**Matching a required mean nearest-neighbour distance within crystals that contain gallium**

Which of 12 crystals that contain gallium has a mean nearest-neighbour distance of 1.4929 Å, within 0.0400 Å? The mean nearest-neighbour distance is calculated with r2SCAN in VASP 6.6.1, one candidate at a time.

Known mean atomic mass of the candidates:

| candidate | structure | mean atomic mass (u) |
|---|---|---|
| NbGaRhRu | P4mm | 91.65 |
| Ga2SbAs2P | Imm2 | 73.67 |
| GaHg | Aem2 | 135.16 |
| Al2GaAsP2 | I-4m2 | 43.43 |
| GaInSb2 | P-4m2 | 107.02 |
| GaIn3S6 | P1 | 60.65 |
| Zr3Ga | Cu3Au type | 85.85 |
| Al2GaSb3 | Imm2 | 81.49 |
| Y2AlGaN4 | P3m1 | 41.32 |
| MgGaP2C2 | Pmm2 | 30.00 |
| GaHgTe2 | I4/mcm | 131.38 |
| GaInH6N2F6 | Cm | 20.79 |

Within crystals that contain gallium, earlier results show mean atomic mass and mean nearest-neighbour distance mostly rising together, a higher mean atomic mass with a larger mean nearest-neighbour distance. This guides the search.

The search starts with Y2AlGaN4, which gives 2.0247 Å. Too high. Next is a crystal with a lower mean atomic mass: GaInH6N2F6, at 20.79 u. It gives 1.4707 Å. That is close enough to the target, and this crystal is the one looked for.